Search over pressure for a target maximum atomic spin moment of RbV2SbO6 (I-42m)

We search for the pressure that brings the maximum atomic spin moment of RbV2SbO6 (I-42m) to 0.160 μB ± 0.006 μB, using PBEsol in VASP 6.6.1. Only 0, 3, 6 and 9 GPa can be used as settings for the runs.

The first run, at 0 GPa, gives 0.246 μB. Since the first run, at the extreme setting, came out too high, the search can only move in one direction. 6 GPa comes next and gives 0.160 μB. With the result this close to 0.160 μB, within the tolerance, no further runs are needed. The search took two runs.